Among 8 crystals of two elements, one is sought with a bulk modulus of 130.90 GPa, within 3.00 GPa. Since each bulk modulus must be calculated with PET-MAD-S 1.6 in UPET, the candidates are taken one by one.

The table below lists the volume per atom of every candidate, taken from earlier calculations.

```
candidate            volume per atom (Å³)
Al2Te3 (R-3c)                        27.2
InSb (wurtzite)                      35.0
LiCl (rock salt)                     16.8
CaPd2 (cubic Laves)                  19.0
TiS2 (Fd-3m)                         19.6
TaMo3 (Fm-3m)                        16.2
Sn3N4 (P31c)                         17.0
InPd2 (P6_3/mmc)                     16.7
```

Since earlier results for crystals of two elements show that a larger volume per atom mostly comes with a lower bulk modulus, the candidates are chosen with this in mind.

The search opens with Sn3N4. Its bulk modulus is 118.87 GPa.

Too low. We move to a smaller volume per atom and take InPd2, whose volume per atom is 16.7 Å³. The result is 130.07 GPa.

The result falls within the tolerance, and the search among the crystals stops here after two runs.